Search for a target elastic constant C13 among crystals of three elements

Among 14 crystals of three elements, a crystal with an elastic constant C13 of 43 GPa, within 2 GPa, is sought. Candidates are calculated one after another with PBE+D3(BJ), using SIESTA. The table below lists the mean nearest-neighbour distance of each candidate, as obtained in earlier calculations.

```
candidate,mean nearest-neighbour distance (Å)
RbLaCl4 (R-3m),2.925
ZnCdSe2 (P3m1),2.520
BaLiP (P-62m),2.996
InAgO2 (R-3m),2.127
Al2SbAs (P3m1),2.529
SiSnC2 (P6_3mc),1.965
Na6BiSb (P-6m2),3.087
ZnCdTe2 (P3m1),2.709
LiAgCl2 (R-3m),2.610
MgSnN2 (R3m),2.066
Li2CuBr3 (P-3m1),2.683
InCuO2 (R-3m),1.940
ZnGeN2 (R-3m),2.095
Li2SnF6 (P-31m),2.009
```

For crystals of three elements, the elastic constant C13 is mostly lower where the mean nearest-neighbour distance is larger, according to earlier results. This relation informs the selection. The search starts with Li2SnF6, for which the calculation gives 46 GPa. Because the result lies above the target, the choice falls on a crystal with a larger mean nearest-neighbour distance, namely MgSnN2 (2.066 Å). The calculated value is 55 GPa. With MgSnN2, the search moved away from the target rather than toward it, in contradiction to the rule of thumb. Evidently more than the mean nearest-neighbour distance is involved. The search is carried on from here. To bring the result down, a candidate with a larger mean nearest-neighbour distance is needed. The next calculation is for InAgO2, with a mean nearest-neighbour distance of 2.127 Å, and gives 77 GPa. The value for InAgO2 lies further from the target than before, although the rule of thumb suggested otherwise. Factors other than the mean nearest-neighbour distance therefore play a role. The search is continued. As the value is too high, a candidate with a larger mean nearest-neighbour distance is selected, namely Li2CuBr3, with 2.683 Å. Its result is 27 GPa. A straight line through the last two results puts the target at a mean nearest-neighbour distance of about 2.505 Å. Of the remaining candidates, ZnCdSe2 comes closest (2.520 Å), and it gives 43 GPa. This satisfies the tolerance, so the crystal is the one sought. The search required five runs in total.